Among 12 crystals that contain lithium, I looked for one with a minimum direct gap of 2.22 eV to within 0.10 eV. The calculations were done with r2SCAN+rVV10 in VASP, one candidate at a time. The mean atomic mass of each candidate is already known and is listed below.

```
candidate	structure	mean atomic mass (u)
LiYSe2	R-3m	63.4
Li2Te	antifluorite	47.2
NaLiTa2O6	Amm2	48.8
Li3P	P6_3/mmc	12.9
CaLi2GeO4	I-42m	23.8
LiZnSb	P6_3mc	64.7
LiHF2	R-3m	11.5
SrLi2Ta2O7	I4/mmm	47.9
LiScRhSb	F-43m	69.1
Li3As	P6/mmm	23.9
LiAlTe2	P3m1	72.3
LiInSe2	Pna2_1	69.9
```

The choice was guided by earlier results for crystals that contain lithium, where those with a higher mean atomic mass mostly had a smaller minimum direct gap.

1. Starting with LiHF2, the result was 9.33 eV.
2. Since the result is above the target, I moved to a higher mean atomic mass and took LiInSe2 (69.9 u), which gave 2.16 eV.

Since that is close enough to 2.22 eV, this crystal is the one the search was meant to find, and the search ends after two runs.